The task is to find the biaxial strain in the (001) plane at which ZrTi3O8 (C2/m) has a strain normal to the plane of -1.811 %, to within 0.200 %. The calculations use rigid-ion Morse in LAMMPS. The choice of settings is limited to -2, -1, +1 and +2 %.

A first run at +1 % returns -0.953 %. The value so far is too high. Since a crystal that is stretched in a plane usually gets thinner across it, the next run uses +2 %. It gives -1.897 %. The result lies within the tolerance, and the target of -1.811 % is met after two runs. For exactly -1.811 %, interpolation between the runs gives a setting of about +1.91 %.